**Biaxial strain in its plane required for a target minimum direct gap of PtTe2 (single layer)**

At which biaxial strain in its plane does the minimum direct gap of PtTe2 (single layer) reach 1.252 eV, within 0.020 eV? Calculations with GLLB-SC in GPAW answer this. The crystal structures were relaxed beforehand with PBEsol. Settings other than 0, +1, +2 and +4 % are not available.

Starting at 0 % gives 1.388 eV.

With the first run at an extreme setting giving too high a value, the search can continue on one side only. It continues with +2 %, which gives 1.262 eV.

The result is within the tolerance, so the search stops here, after two runs.